We determine the strain along [001] under uniaxial stress at which TiRh (P4/mmm) has a density of 8.861 g/cm³. The tolerance is 0.005 g/cm³. Calculations use LDA as implemented in Quantum ESPRESSO. Calculations are available only at -3, -1.5, 0, +1.5 and +3 %.

At 0 %, the first calculation yields 8.890 g/cm³.

The current result is too high. It is known that stretching a crystal usually lowers its density. This points to +3 %, which yields 8.832 g/cm³.

The last two runs define a straight line. This line meets the target at about +1.5 %. We use +1.5 %, the nearest available setting, and obtain 8.861 g/cm³.

This is within the tolerance, so no further run is needed.